Determination of the shear strain between [0001] and [1-100] at which Ga6AsP5 (P3m1) attains a specified mean nearest-neighbour distance

Calculations with r2SCAN, carried out in the unnamed plane-wave code, were used to determine the shear strain between [0001] and [1-100] at which the mean nearest-neighbour distance of Ga6AsP5 (P3m1) equals 2.3602 Å within 0.0007 Å. Results exist for the settings 0, +2.25, +4.5 and +6.75 % only. Intermediate settings were not computed.

At 0 %, the initial calculation yields 2.3702 Å.

A value that is too high at the outermost setting leaves only one direction open. This was the outcome of the first run, and the search continued with +2.25 %, which gave 2.3660 Å.

A straight line through the last two runs reaches the target at about +5.4 %. The nearest available setting is +4.5 %, which gives 2.3619 Å.

The previous step approached the target without reaching it. A run further on, at +6.75 %, yields 2.3582 Å.

The closest result, 2.3619 Å, was obtained with +4.5 %, but it is not within the tolerance. Neither is the result of the neighbouring setting. The two settings, +4.5 % and +6.75 %, give values on either side of 2.3602 Å, and a linear estimate places the target at approximately +5.5 %.